### Finding a crystal with a given bulk modulus among crystals with the zinc-blende structure

Which of 12 crystals with the zinc-blende structure has a bulk modulus of 144 GPa, within 7 GPa? We calculated the bulk modulus with PBE in CP2K 2026.2, one candidate at a time.

Earlier calculations give the mean nearest-neighbour distance of every candidate. These values are listed below.

```
candidate  mean nearest-neighbour distance (Å)
ZrC                                     2.2092
CuCl                                    2.3652
ZnTe                                    2.6849
AlAs                                    2.4839
YP                                      2.7234
AlN                                     1.9051
TaC                                     2.0848
ZnSe                                    2.4909
SnPb                                    2.9795
NbN                                     2.0641
SiSn                                    2.6354
CdO                                     2.2353
```

We guided the choice by a trend seen in earlier results for crystals with the zinc-blende structure. Those with a larger mean nearest-neighbour distance mostly show a lower bulk modulus. For ZnTe, the first candidate, the bulk modulus is 44 GPa. To raise the result, we chose CdO, whose mean nearest-neighbour distance is smaller (2.2353 Å). This gives 92 GPa. The result falls short of the target. NbN, with its smaller mean nearest-neighbour distance of 2.0641 Å, gives 227 GPa. A linear estimate places the target near a mean nearest-neighbour distance of 2.1694 Å. The closest remaining candidate is ZrC, with 2.2092 Å, which gives 147 GPa. Its value matches 144 GPa within the tolerance, so this crystal is the one we looked for.